Aim of these runs: find the pressure at which the lattice parameter c of Al4As3N (Amm2) comes to 10.4925 Å within 0.0100 Å. Method: PET-MAD-S 1.6, program: UPET. Runs are possible at 0, 2, 4, 6 and 8 GPa only, so I have to work with those points.

Starting point: 4 GPa, giving 10.5541 Å.

The value so far is too high. Since pressure usually shortens the lattice parameters, I moved to 6 GPa, which gives 10.4887 Å.

That is inside the tolerance, and I need no further runs.